The task is to find, among 13 crystals that contain tantalum, a crystal with a transverse speed of sound of 4.053 km/s, to within 0.100 km/s. Each candidate is calculated separately with PBEsol in Quantum ESPRESSO 7.5. The following table gives the known mean atomic mass for each candidate.

\begin{tabular}{lrr}
\hline
candidate & structure & mean atomic mass (u) \\
\hline
TaMoC2 & P4/mmm & 75.23 \\
Sr2TaAlO6 & Fm-3m & 47.92 \\
TaRu3 & Cu3Au type & 121.04 \\
Cs2TaNbO6 & Fm-3m & 63.57 \\
TaW7 & Pm-3 & 183.48 \\
TaNbN & P3m1 & 95.95 \\
TaMo2B6 & R-3m & 48.63 \\
TaC & zinc blende & 96.48 \\
HfTaB4 & Pmmm & 67.11 \\
TaSiAs & P4/nmm & 94.65 \\
ZrTaC2 & P4/mmm & 74.05 \\
TaV2 & cubic Laves & 94.28 \\
Ta7W & Im-3m & 181.31 \\
\hline
\end{tabular}

Earlier results for crystals that contain tantalum show that those with a higher mean atomic mass mostly have a lower transverse speed of sound. This guides the choice of the next candidate. We start with TaW7 and obtain a transverse speed of sound of 2.583 km/s. We need a higher value and therefore a lower mean atomic mass. The next candidate, TaC (96.48 u), yields 2.640 km/s. Since the value is below the target, the next choice is Sr2TaAlO6, whose mean atomic mass is lower at 47.92 u. The result is 4.120 km/s. The target is met by Sr2TaAlO6, with 4.120 km/s. This took three runs.